The aim here is to find the biaxial strain in the (110) plane at which ZnS (zinc blende) has a mean nearest-neighbour distance of 2.3426 Å, to within 0.0008 Å. The runs were done with Stillinger-Weber in LAMMPS 22 Jul 2025. Calculations are available only at the following settings: -1.5, -0.75, 0, +0.75 and +1.5 %.

A first calculation at 0 % yields 2.3409 Å. The value so far is too low. Since stretching a crystal usually moves its atoms apart, the next setting to try is +0.75 %, which gives 2.3430 Å. This is within the tolerance of the target, so the search stops here after two runs. Interpolation between the runs gives about +0.607 % as the setting for exactly 2.3426 Å.